This entry seeks a crystal with a minimum direct gap of 1.79 eV, within 0.20 eV, among 11 crystals that contain aluminium. Each candidate is calculated in turn with HSEsol, using the unnamed plane-wave code. The crystal structures had previously been relaxed with PBE.

The following table gives the known mean atomic mass of every candidate.

| candidate | structure | mean atomic mass (u) |
|---|---|---|
| AlInAsP | R3m | 62 |
| Al3InN4 | P3m1 | 31 |
| Sc2AlGaO6 | R3 | 28 |
| Al3Ga2Sb2As3 | R3m | 69 |
| Y2Al3BN6 | Cm | 29 |
| YAlO3 | cubic perovskite | 33 |
| Ti2AlNi2P | R3m | 45 |
| AlGa6N7 | C2/m | 39 |
| Al3In2N5 | R-3m | 38 |
| Al3GaInAs5 | R3m | 64 |
| InAlN2 | Cm | 42 |

Among crystals that contain aluminium, a higher mean atomic mass has mostly gone with a smaller minimum direct gap in earlier results, and the choice is guided by this. For Al3GaInAs5, the first candidate, the minimum direct gap comes out at 1.04 eV. The result falls short of the target. The next candidate is therefore AlInAsP, whose mean atomic mass is lower at 62 u, and it yields 1.74 eV. As the value meets the target of 1.79 eV within the tolerance, the search ends with this crystal.